This memo tracks a search: for TiSnSeS3 (P3m1), what biaxial strain in the (0001) plane brings the mean nearest-neighbour distance to 2.4966 Å within 0.0010 Å? Each run uses LDA in CP2K. Keep in mind that the calculations can only be done at 0, +0.8, +1.6 and +2.4 %.

At 0 %, the first result is 2.4894 Å. So far the result is too low. We know that stretching a crystal usually moves its atoms apart, so that points to +1.6 % as the next setting. It gives 2.5034 Å. From the last two runs, a linear estimate lands at about +0.82 %. The closest setting we can use is +0.8 %. Result: 2.4963 Å. Good enough: it is inside the tolerance band around 2.4966 Å, so no further runs are needed.